**Screening films with (100) faces that contain tellurium by electron affinity**

We look for an electron affinity of 3.53 eV, within 0.04 eV, among 13 films with (100) faces that contain tellurium. One crystal is calculated at a time. The method is PBEsol, and the program is VASP. For reference, the table gives the band gap of all candidates. The numbers are from earlier calculations.

| candidate | crystal structure | film | band gap (eV) |
|---|---|---|---|
| Cd3Hg2Te5(100) | I-4m2 | 4.6 Å | 1.479 |
| Zn2TeSe(100) | Pmn2_1 | 4.1 Å | 2.744 |
| TeSe5(100) | C2 | 21.1 Å | 0.447 |
| Cd4HgTe5(100) | I-4 | 5.1 Å | 1.601 |
| MgHg2Te3(100) | I-4m2 | 4.6 Å | 1.478 |
| Pb5Te2Se3(100) | C2/m | 19.1 Å | 0.639 |
| SnPbTeSe(100) | P4/nmm | 4.4 Å | 1.016 |
| MgZnHg3Te5(100) | Imm2 | 9.1 Å | 0.990 |
| AgAuTe(100) | Cmcm | 4.4 Å | 1.843 |
| Sc2GeTe4(100) | I-4m2 | 11.7 Å | 0.461 |
| LaAlTe3(100) | I-4m2 | 4.4 Å | 0.479 |
| Mg3TeSeS(100) | Imm2 | 8.5 Å | 2.145 |
| Pb4Te3S(100) | C2/m | 21.8 Å | 0.671 |

The choice of candidate relies on earlier results for films with (100) faces that contain tellurium. In those results, the electron affinity is mostly smaller where the band gap is larger.

1. The first crystal tried is Sc2GeTe4(100), with an electron affinity of 4.39 eV.
2. This is too high. So a crystal with a larger band gap is next: Cd4HgTe5(100), with 1.601 eV. It gives 3.71 eV.
3. A straight line through the last two results puts the target at a band gap of about 1.903 eV. Of the crystals left, AgAuTe(100) comes nearest, with 1.843 eV. It gives 3.52 eV.

This crystal meets the target. No further candidates were checked.